We searched 13 crystals of three elements for a shear modulus of 195.2 GPa (within 3.0 GPa). The shear modulus of each candidate was computed in turn with PBE in the unnamed code. Each candidate's volume per atom is already available from earlier calculations, and we list these values here.

| candidate | volume per atom (Å³) |
|---|---|
| Hf2Sn3O10 (Cmmm) | 12.72 |
| Hg6TeSe5 (P3m1) | 31.71 |
| YAlO3 (R32) | 11.64 |
| TiAlCu2 (P4mm) | 13.95 |
| Cd2TeSe (P-4m2) | 32.89 |
| MgHgS2 (P4/mmm) | 20.02 |
| TaSiC2 (P-4m2) | 12.50 |
| Sn2SeS (R-3m) | 26.33 |
| AlGa2As3 (Imm2) | 23.64 |
| AlIn2N3 (P3m1) | 14.19 |
| MgGe2O5 (Cmcm) | 11.04 |
| Ga3InS6 (R3) | 19.75 |
| Ta5W2C7 (R-3m) | 11.00 |

We are guided by earlier results for crystals of three elements, in which a larger volume per atom mostly came with a lower shear modulus.

First in line is Ga3InS6. Its shear modulus is 23.1 GPa.

Being below the target, this calls for a candidate with a smaller volume per atom. Ta5W2C7, at 11.00 Å³, gives 195.8 GPa.

The result falls within the tolerance, so this is the crystal the search was after.